# Selecting from crystals of space group Cm by effective electron mass

The aim is to find, among 12 crystals of space group Cm, one with an effective electron mass of 0.103 mₑ, within 0.020 mₑ. Candidates are calculated one after another with PBE in the unnamed code. Previous calculations provide the minimum direct gap for all candidates:

| candidate | minimum direct gap (eV) |
|---|---|
| NaHf2HO5 | 2.985 |
| Al3Ga3Sb2As4 | 0.459 |
| ZnCdGe2O4 | 1.438 |
| Al6SbAs3P2 | 1.333 |
| Ge2SnTe2S | 0.604 |
| AlGa4InN6 | 1.531 |
| Zn5HgSe2S4 | 0.810 |
| YGa2InN4 | 0.803 |
| ZnHgS2 | 0.476 |
| K2Na2H4SeS3 | 2.758 |
| Zn2Al3InO8 | 2.121 |
| Sn4Se5S3 | 0.415 |

Earlier results for crystals of space group Cm show that those with a larger minimum direct gap mostly have a larger effective electron mass. This guides the choice of the next candidate. AlGa4InN6 is calculated first. The result is 0.159 mₑ. The value lies above the target, so the next candidate needs a smaller minimum direct gap. Al6SbAs3P2, with 1.333 eV, gives 0.176 mₑ. The value for Al6SbAs3P2 moved the wrong way. The rule of thumb based on the minimum direct gap is only a guide, and the search continues. Since the value is too high, Zn5HgSe2S4 is chosen next for its smaller minimum direct gap, 0.810 eV. It gives 0.115 mₑ. The target of 0.103 mₑ is met by Zn5HgSe2S4, at 0.115 mₑ. That took three runs.